Finding the biaxial strain in the (001) plane at which ZnCo6GeC2 (P4/mmm) reaches a target in-plane stress

Our aim is to find the biaxial strain in the (001) plane at which ZnCo6GeC2 (P4/mmm) has an in-plane stress of -6.493 GPa, within 0.800 GPa. To this end we carry out a series of PET-OMAD-S calculations in UPET 0.3.1. The only settings at which we can run the calculation are -1.6, -0.8, +0.8 and +1.6 %.

At -1.6 %, the first calculation gives a value of -8.029 GPa.

We know that more stretching needs more tensile stress. With the current value too low, this points us toward -0.8 %, and the run there gives -3.938 GPa.

The neighbouring settings -1.6 % and -0.8 % give results on either side of the target of -6.493 GPa, yet neither falls within the tolerance. The closer of the two is -1.6 %, with -8.029 GPa, and a straight line between the two results would reach the target at about -1.30 %.